For PbF2 (Pnma), the thickness of a film with (001) faces is to be found at which the minimum direct gap equals 4.468 eV within 0.010 eV. To this end, a series of calculations is performed in GPAW with LDA. The calculations were performed on crystal structures that had first been relaxed with r2SCAN. Runs were possible at 3.8, 7.6, 11.5 and 15.3 Å only, and the discussion below is confined to these settings.

As a starting point, the calculation at 15.3 Å gives 4.414 eV. The value obtained at the extreme setting used first is too low. This leaves only the settings on one side to be examined, beginning with 11.5 Å, for which the calculation gives 4.472 eV. At 11.5 Å, the calculation gives 4.472 eV, which satisfies the target of 4.468 eV. In total, two runs were required.